### Matching a chosen formation energy within crystals of space group I4/mmm that contain silicon

Of 11 crystals of space group I4/mmm that contain silicon, one is sought whose formation energy is -0.662 eV/atom, within 0.040 eV/atom. Runs use PET-OMAD-S in UPET 0.3.1, one candidate after another. Earlier calculations give the mean nearest-neighbour distance of each candidate, as listed below.

| candidate | mean nearest-neighbour distance (Å) |
|---|---|
| ScCu2Si2 | 2.4200 |
| TaSi2 | 2.6704 |
| SiGe2 | 2.7490 |
| YPd2Si2 | 2.5253 |
| YCu2Si2 | 2.4816 |
| WSi2 | 2.5934 |
| HfPd2Si2 | 2.4544 |
| VW4Si10 | 2.5645 |
| Al2Si | 2.7387 |
| W3Si4 | 2.5738 |
| YAu2Si2 | 2.5613 |

For crystals of space group I4/mmm that contain silicon, earlier results link a larger mean nearest-neighbour distance with a higher formation energy in most cases. That trend steers the choice of candidate.

First candidate: VW4Si10. It gives -0.464 eV/atom.

Above the target, so the search moves to a smaller mean nearest-neighbour distance. YCu2Si2, with 2.4816 Å, gives -0.664 eV/atom.

That result meets the target of -0.662 eV/atom, and the search stops after two runs.